The question was at which share of Cl replaced by I the mean nearest-neighbour distance of RbCl (rock salt) reaches 3.2627 Å, within 0.0200 Å. We answered it with PBEsol calculations in Quantum ESPRESSO. Only the settings 0, 25, 50, 75 and 100 % were available for the runs.

The first run, at 50 %, gave 3.4946 Å.

Because the value was too high and one run gave no direction, we made a second run at 100 %. It came out at 3.6463 Å.

The step had gone in the wrong direction, so we tried 0 % on the other side. The result was 3.2711 Å.

With that, the target was met and the search was closed.